# Finding the biaxial strain in the (0001) plane that gives BN (P-6m2) the wanted maximum zone-centre phonon frequency without LO shift

The goal is a maximum zone-centre phonon frequency without LO shift of 1141.7 cm⁻¹, within 8.0 cm⁻¹, for BN (P-6m2). The setting to adjust is the biaxial strain in the (0001) plane, and each run uses GFN1-xTB in tblite 0.8.0. Runs can only be set up at the following settings: 0, +1, +2 and +3 %.

We start at 0 % and obtain 1254.7 cm⁻¹.
Since the starting setting was an extreme one and its result came out too high, the search can only move in one direction. Trying +1 % gives 1196.1 cm⁻¹.
From a linear estimate based on the last two runs, the target lies near +1.9 %. The closest setting we can use is +2 %, giving 1139.8 cm⁻¹.
With this, the result is within the tolerance and we stop after three runs.

To summarise, the next table shows all of these runs in the order they were performed.

| strain (%) | max. phonon at Γ, no LO shift (cm⁻¹) |
|---|---|
| 0 | 1254.7 |
| 1 | 1196.1 |
| 2 | 1139.8 |